For K2PtC2 (P-3m1), I searched for the strain along [11-20] under uniaxial stress that gives a volume per atom of 23.97 Å³ within 0.02 Å³, using calculations with r2SCAN in VASP 6.6.1. My calculations are limited to the settings 0, +1, +2 and +3 %.

The first calculation was at 0 %, and the result was 23.76 Å³. The value so far was too low. Since stretching a crystal usually gives it more volume, I moved to +1 %, which gave 23.87 Å³. A straight line through the last two runs reaches the target at about +1.9 %. The nearest setting I could use was +2 %, and it gave 23.98 Å³. Since this lies within the tolerance, I took it as the final result and stopped.